The question here is which of 9 films that contain niobium has a density of states near the Fermi level of 0.20 states/eV per atom, within 0.02 states/eV per atom. The density of states near the Fermi level was calculated with PBEsol in VASP, for one candidate at a time.

Earlier calculations give the mean nearest-neighbour distance of every candidate. These values are collected in the table below.

```
candidate       crystal structure                     film  mean nearest-neighbour distance (Å)
NbWMo2(001)                     –  10 Å, Nb at the surface                                2.644
NbSi3C4(11-20)               P3m1                    7.8 Å                                1.863
Nb2WMo2(100)                 C2/m                   19.5 Å                                2.679
NbVN2(11-20)                P-6m2                    4.3 Å                                1.932
Ta2NbP3(10-10)                  –  10 Å, Ta at the surface                                2.480
NbFeO4(100)                  Cmmm                    9.8 Å                                1.915
NbMo(100)                    Cmmm                   12.8 Å                                2.694
TiNbRu2(110)              Heusler                    8.7 Å                                2.595
NbC(001)                rock salt                    4.4 Å                                2.127
```

Among films that contain niobium, a larger mean nearest-neighbour distance mostly goes with a higher density of states near the Fermi level, according to earlier results. This guides which candidate to try next.

The first candidate is NbVN2(11-20), whose density of states near the Fermi level comes out as 0.86 states/eV per atom.

This is above the target, so we turned to NbSi3C4(11-20), whose mean nearest-neighbour distance of 1.863 Å is smaller. Its result is 0.19 states/eV per atom.

That matches the target of 0.20 states/eV per atom, so this is the crystal sought, found after two runs.